### A search through films with (100) faces that contain oxygen for a wanted value of electron affinity

We look for a crystal with an electron affinity of 2.85 eV, give or take 0.20 eV, among 14 films with (100) faces that contain oxygen. The calculations use LDA in VASP 6.6.1 and are done for one candidate at a time. Before these calculations, the structures were relaxed with a different method, PBEsol. For each candidate, the band gap is available from earlier calculations, as listed here.

```
candidate       crystal structure    film  band gap (eV)
GeSnO4(100)                  Cmmm  12.9 Å            0.8
Y2TeO2(100)                I4/mmm   7.8 Å            0.8
Al2O3(100)                   C2/m  11.5 Å            4.4
GeO2(100)                  rutile   6.6 Å            2.2
AlGaO3(100)                  C2/m  17.5 Å            3.1
Li2SnO3(100)               Cmc2_1  15.1 Å            2.2
LaAgSO(100)                P4/nmm   8.1 Å            1.2
ZrO2(100)                P4_2/nmc   3.6 Å            3.5
TaAlO4(100)                  C2/m  17.4 Å            3.6
IrWO4(100)                P-42_1m   9.2 Å            0.2
ZrTiO4(100)                  C2/m  18.2 Å            3.0
GaInO3(100)                  C2/m  12.7 Å            1.8
BaCaZr2O6(100)               Imm2  11.7 Å            3.8
TiSiO4(100)                Pmn2_1   8.4 Å            2.2
```

Since earlier results for films with (100) faces that contain oxygen show the electron affinity mostly falling as the band gap rises, we choose candidates with this in mind.

A calculation for LaAgSO(100) comes first and yields 3.13 eV. This is too high, so we turn to a crystal with a larger band gap: GaInO3(100), with 1.8 eV. It gives 5.28 eV. The result for GaInO3(100) moved away from the target, against the rule of thumb. So the band gap is not all that counts, and we continue. We are above the target, so we move to BaCaZr2O6(100), with a larger band gap of 3.8 eV. Its result is 2.03 eV. The linear estimate from the last two results is a band gap of about 3.3 eV. We take AlGaO3(100), whose band gap of 3.1 eV is nearest, and obtain 4.04 eV. From a straight line through the last two results we estimate a band gap of 3.5 eV. The nearest candidate left is ZrO2(100), with 3.5 eV, giving 2.98 eV. That matches the target of 2.85 eV, and the search is complete.